The task is to find the pressure at which Ba4Ti3O10 (Cmce) has a lattice parameter b of 5.65 Å, to within 0.01 Å. Calculations with PET-OMat-S, performed in UPET, provide the answer. Runs are available at 0, 3, 6 and 9 GPa and at no other settings.

A first calculation is made at 9 GPa. The result is 5.61 Å. It is known that pressure usually shortens the lattice parameters. With the present value too low, the search therefore continues with 3 GPa, and the result is 5.70 Å. A linear estimate from the last two runs places the target near 6.3 GPa. We therefore run at 6 GPa, the closest setting available, and obtain 5.65 Å. With this value the target of 5.65 Å is met within the tolerance, and the search is finished.